Among 10 crystals of three elements, which one has a longitudinal speed of sound of 3.78 km/s, within 0.10 km/s? Calculations with SG4 in VASP check one candidate at a time.

Earlier calculations give the volume per atom of each candidate. The table lists them.

| candidate | structure | volume per atom (Å³) |
|---|---|---|
| BaGeO3 | cubic perovskite | 11.91 |
| Sc2ZnGa | P4/mmm | 18.13 |
| Al2RhRu | P4/mmm | 13.13 |
| Hg3PbTe4 | P-43m | 37.54 |
| BaZrO3 | cubic perovskite | 14.62 |
| Ga3InSb4 | P-43m | 29.91 |
| ScCuSe2 | I-42d | 23.54 |
| SnPb3Te4 | Pm-3m | 32.46 |
| Sc2GaCu | P4/mmm | 17.59 |
| Ga2In5Sb7 | R3m | 32.81 |

Earlier results for crystals of three elements help here. In these, the longitudinal speed of sound is mostly lower when the volume per atom is larger.

Sc2ZnGa is calculated first. Its longitudinal speed of sound is 5.40 km/s. The result is above the target. We pick a crystal with a larger volume per atom. This is Ga3InSb4, at 29.91 Å³. It gives 3.82 km/s. So this is the crystal we wanted. It meets 3.78 km/s.